Using PBEsol in VASP 6.6.1, we look for the strain along [1-100] under uniaxial stress that gives WMoN2 (P-3m1) a mean nearest-neighbour distance of 2.1715 Å, within 0.0005 Å. Only a discrete set of settings can be examined here, namely -1.5, 0, +1.5 and +3 %.

At 0 %, the starting point, the result is 2.1659 Å. It helps here to recall that stretching a crystal usually moves its atoms apart. The value obtained so far is too low, so the next run uses +3 %, on the side this indicates, and yields 2.1714 Å. The target of 2.1715 Å is thus met within the tolerance, and the search ends.